Search among crystals that contain arsenic for a target density

This report covers a search among 9 crystals that contain arsenic for a density of 11.7 g/cm³ within 0.2 g/cm³. Each candidate is calculated separately with PBEsol in Quantum ESPRESSO. The known mean atomic mass of each candidate is listed below.

| candidate | structure | mean atomic mass (u) |
|---|---|---|
| Ga3In2As3N2 | C2 | 69 |
| LiAsCl6 | R-3 | 37 |
| B2AsP | Pm | 32 |
| Ca6AsP2I3 | C2/m | 63 |
| NbMnAs2 | P-3m1 | 74 |
| AlAg2Ir2As | P4mm | 117 |
| SnAs | rock salt | 97 |
| AlIn2AsN2 | Imm2 | 60 |
| Al3GaSb2As2 | Pm | 68 |

Guiding rule, from earlier results for crystals that contain arsenic: the mean atomic mass and the density mostly rise together, so a higher mean atomic mass points to a higher density.

Run 1: LiAsCl6, 2.8 g/cm³.

Too low. Moving to a higher mean atomic mass, AlAg2Ir2As (117 u) is calculated and yields 11.7 g/cm³.

The value agrees with 11.7 g/cm³ within tolerance, which identifies this crystal as the one being searched for.